**Finding the strain along [11-20] under uniaxial stress that gives GeSiC2 (P-6m2) a chosen volume per atom**

For GeSiC2 (P-6m2), the volume per atom is to reach 15.04 Å³, within 0.01 Å³. The strain along [11-20] under uniaxial stress needed for this is found with r2SCAN+D3(BJ) calculations in VASP 6.6.1. Values can be obtained at -1, -0.5, 0, +0.5 and +1 %, but not in between.

The search starts at +1 %. This gives 15.08 Å³. So far the value is too high. It is known that stretching a crystal usually gives it more volume. The search therefore moves to 0 %, which gives 14.98 Å³. A straight line through the last two points crosses the target at about +0.60 %. The run at +0.5 %, the nearest setting, gives 15.04 Å³. That is within the tolerance, so no further run is needed.